At which biaxial strain in the (0001) plane does the volume per atom of CoIr2 (CdI2 type) come to 13.68 Å³, to within 0.03 Å³? This question is addressed through PBE calculations carried out in VASP 6.6.1. Only the settings 0, +1, +2 and +3 % are open to calculation in the present work.

The initial run was made at 0 % and produced 13.47 Å³.
Because stretching a crystal usually gives it more volume, a value that is too low indicates which side of the range to pursue. The run at +1 % was chosen on that basis and yields 13.67 Å³.
This lies within the tolerance of the target, and the search is concluded after two runs.